# The strain along [010] under uniaxial stress at which MgCu2SiSe2S2 (Fmm2) attains a prescribed minimum direct gap

Calculations with PBEsol, carried out in the unnamed plane-wave code, are used to find the strain along [010] under uniaxial stress at which MgCu2SiSe2S2 (Fmm2) has a minimum direct gap of 1.120 eV, to within 0.010 eV. At settings other than 0, +1, +2 and +3 %, no runs could be done.

A first run is made at 0 %. It gives 1.205 eV. At the outermost setting the first result exceeds the target. The remaining candidates all lie on one side of it, so +1 % follows, with the result 1.190 eV. The last step went in the right direction but not far enough. The next run is at +2 %, further along, and gives 1.142 eV. Since the result moved toward the target without reaching it, the next run is made further on, at +3 %. It yields 1.091 eV. The target of 1.120 eV falls between the results for +2 % and +3 %, two adjacent settings, and outside the tolerance of both. The result for +2 %, 1.142 eV, is the closer. Connecting the two results by a straight line gives about +2.4 % as the point where the target is reached.